**Finding a crystal with a set band gap among crystals of 5 elements**

We have 13 crystals of 5 elements and want one with a band gap of 3.251 eV, allowing 0.100 eV. Calculations with HSE06 in VASP 6.6.1 are made for one candidate at a time. The crystal structures used here had been relaxed beforehand with r2SCAN. The following table gives the mean atomic mass of all candidates, known before the search begins.

```
candidate,structure,mean atomic mass (u)
CdCu2SnTeSe3,Aem2,90
In2CuAuTe2Se2,C2,113
AlIn3SbAs2P,Amm2,84
AlGa3SbAsP2,Cm,62
Ge3Sb2Te3SeS2,Cm,90
Zn3CuSiSn3P8,C2,56
LuYSc2Ta4O16,C2,56
CuAgHgSnSe4,I-4,101
Sc3Al3GaBN8,Pm,26
ScAlGa2In4O12,P1,43
MgZn2CdSeS3,Cm,55
Cd2SiGeAs3P,P1,73
Cu2HgGeSeS3,Cm,72
```

A useful guide comes from earlier results for crystals of 5 elements. Those with a higher mean atomic mass mostly have a smaller band gap, so we pick candidates with this in mind.

1. First we calculate AlGa3SbAsP2 and find 1.250 eV.
2. The result is below the target. We therefore try ScAlGa2In4O12, with a lower mean atomic mass of 43 u, and obtain 3.248 eV.

That is close enough to the target of 3.251 eV, so this crystal is our answer.